The question is which of 10 crystals that contain rhodium has an elastic constant C33 of 103.1 GPa, within 10.0 GPa. The elastic constant C33 is calculated with PET-MAD-S 1.6 in UPET, one candidate at a time.

Earlier calculations give the formation energy for each candidate, as shown below.

```
candidate   structure  formation energy (eV/atom)
BaRh2AsP         I4mm                     -1.0373
CuAgRhIr         P3m1                      0.1422
TiAl2Rh         P-6m2                     -0.5393
Hf2Rh          I4/mcm                     -0.6151
TiAl2Rh          P3m1                     -0.4230
Rh2IrSn        I4/mmm                     -0.1562
Rb2LiRhBr6      P-3m1                     -1.5238
Al5RhW2        P4/mmm                     -0.1412
PtRhIr2          P4mm                     -0.0135
BaRh2Sb2       I4/mmm                     -0.7774
```

For crystals that contain rhodium, earlier calculations indicate that the elastic constant C33 is mostly higher where the formation energy is higher. The search made use of this. A calculation for TiAl2Rh (P-6m2), the first candidate, yields 233.8 GPa. Since the value exceeds the target, the next candidate is BaRh2AsP, whose formation energy is lower at -1.0373 eV/atom. Its result is 106.9 GPa. This crystal is therefore the one that was sought, and the search ended there.